Search over biaxial strain in the (110) plane for a chosen density of AgGaS2 (I-42d)

Target for AgGaS2 (I-42d): a density of 4.70 g/cm³, within 0.02 g/cm³. I vary the biaxial strain in the (110) plane and calculate each setting with HSE06 in the unnamed plane-wave code. Runs are possible at -3, -1.5, 0, +1.5 and +3 % only, so I have to work with those points.

Run 1, at 0 %, gives 4.61 g/cm³. The value so far is too low. Since stretching a crystal usually lowers its density, I moved to -1.5 %, which gives 4.69 g/cm³. That is inside the tolerance, and I need no further runs.